Which of these 11 crystals of two elements reaches a minimum direct gap of 1.376 eV, within 0.200 eV? Candidates are calculated singly with PBEsol in Quantum ESPRESSO. The geometries come from an earlier relaxation with another method, PBE. Each candidate's mean atomic mass is available from the start:

```
candidate	mean atomic mass (u)
Y2O3 (P-3m1)	45.16
Si3N4 (P6_3/m)	20.04
Si7Ge5 (P3m1)	46.65
SiO2 (Pna2_1)	20.03
GaP (zinc blende)	50.35
SnO2 (P4_2/nmc)	50.24
SiGe (C2/m)	50.36
Ge3N4 (I-43d)	39.13
BN (zinc blende)	12.41
KF (rock salt)	29.05
Si2Ge (P3m1)	42.93
```

For crystals of two elements, earlier results show that those with a higher mean atomic mass mostly have a smaller minimum direct gap, so the choice follows mean atomic mass. We start with Si7Ge5: 0.651 eV. To bring the value up, we choose a lower mean atomic mass. Si2Ge has 42.93 u and gives 1.035 eV. A straight line through the last two results puts the target at a mean atomic mass of about 39.63 u. Of the crystals left, Ge3N4 comes nearest (39.13 u), and it gives 1.478 eV. This is the one looked for. It agrees with 1.376 eV within the tolerance.